Which of 9 films that contain nitrogen has a maximum atomic spin moment of 1.316 μB, within 0.070 μB? We calculate the maximum atomic spin moment with LDA in SIESTA, one candidate at a time. The crystal structures had been relaxed with PBEsol before these calculations. The following table shows the density of states near the Fermi level for all candidates, known from earlier calculations.

| candidate | crystal structure | film | DOS within 0.2 eV of the Fermi level (states/eV per atom) |
|---|---|---|---|
| TaCrN2(010) | Cm | 6.2 Å | 0.580 |
| CrN(11-20) | P6_3/mmc | 6.6 Å | 0.855 |
| HfVN2(11-20) | P-6m2 | 3.6 Å | 0.596 |
| Ti2CrN3(10-10) | P-3m1 | 5.1 Å | 0.483 |
| Na2MnN2(11-20) | P-3m1 | 8.9 Å | 0.337 |
| NbVN2(11-20) | P-6m2 | 8.5 Å | 0.516 |
| TiCrN2(110) | P4/mmm | 8.3 Å | 0.557 |
| HfTiCrN3(110) | I4mm | 6.5 Å | 0.284 |
| Zr2VN3(010) | Immm | 4.5 Å | 0.656 |

Among films that contain nitrogen, earlier results show the maximum atomic spin moment mostly falling as the density of states near the Fermi level rises: a higher density of states near the Fermi level usually means a smaller maximum atomic spin moment. This guides the search.

First we calculate CrN(11-20) and obtain 0.672 μB.

Too low. Next is HfVN2(11-20), whose density of states near the Fermi level is lower, at 0.596 states/eV per atom. Its result is 1.271 μB.

We are within the tolerance now, so the search stops here with this crystal after two runs.